Dependence of the minimum direct gap of AlGa5N6 (Cm) on biaxial strain in the (001) plane

Calculations with PBE, carried out in the unnamed plane-wave code, are used to find the biaxial strain in the (001) plane that brings the minimum direct gap of AlGa5N6 (Cm) to 2.12 eV, within 0.01 eV. Runs exist for -2.4, -1.2, 0, +1.2 and +2.4 % only.

The search begins at -1.2 %, with a result of 2.09 eV.

The result falls short of the target. To find the direction, a second run follows at 0 % and yields 2.04 eV.

On a straight line through the previous two results the target falls at about -1.9 %. Running at -2.4 %, the nearest setting, gives 2.12 eV.

That result meets the target of 2.12 eV within the tolerance, so no further runs are needed.